Using the unnamed code with PBEsol, we look for the biaxial strain in the (010) plane at which the band gap of MgCd5S6 (Cm) comes to 1.27 eV, to within 0.01 eV. Runs are possible only at -3.6, -2.4, -1.2 and 0 %.

With 0 % as the starting point, the value is 1.34 eV. With the first run at a limit of the range and its value too high, the remaining choices all lie on one side. The run at -2.4 % yields 1.30 eV. By a linear estimate, the target lies at about -4.2 %. Running at the nearest setting, -3.6 %, yields 1.25 eV. Between -3.6 % and -2.4 % lies the target, 1.27 eV, but neither of these neighbouring settings comes within the tolerance. -3.6 % gives the closest result, 1.25 eV. Interpolating linearly between the two results gives an estimate of about -3.1 %.